**Which of the crystals that contain calcium has the wanted maximum zone-centre phonon frequency without LO shift**

The target is a maximum zone-centre phonon frequency without LO shift of 172.5 cm⁻¹, within 20.0 cm⁻¹, and the candidates are 11 crystals that contain calcium. Calculations with SevenNet-0 in SevenNet 0.13.0 are run for one of them at a time.

From earlier calculations we already know the mean nearest-neighbour distance of every candidate. They are collected here.

| candidate | mean nearest-neighbour distance (Å) |
|---|---|
| Ba3CaNb2O9 (P6_3/mmc) | 2.19 |
| Ca3PbF8 (Pm-3m) | 2.42 |
| KCaBi (P4/nmm) | 3.39 |
| Ca2TiSbO6 (P4/mmm) | 2.12 |
| Ca2TiPbO6 (Fm-3m) | 2.14 |
| CaZrHfPbO6 (F-43m) | 2.24 |
| CaMg2CdTe4 (Cm) | 2.85 |
| CaMnIrP2 (I-4m2) | 2.49 |
| Ca2TiNbO6 (Pmm2) | 2.05 |
| Ca6SeSO4 (P-3m1) | 2.55 |
| BaCaHf2O6 (Fm-3m) | 2.25 |

We are guided by earlier results for crystals that contain calcium, in which those with a larger mean nearest-neighbour distance mostly show a lower maximum zone-centre phonon frequency without LO shift.

For CaZrHfPbO6, the first candidate, the maximum zone-centre phonon frequency without LO shift is 838.5 cm⁻¹. The result exceeds the target. Next comes KCaBi, with a larger mean nearest-neighbour distance of 3.39 Å, and it gives 164.5 cm⁻¹. This is the crystal we were looking for, and the search ends here.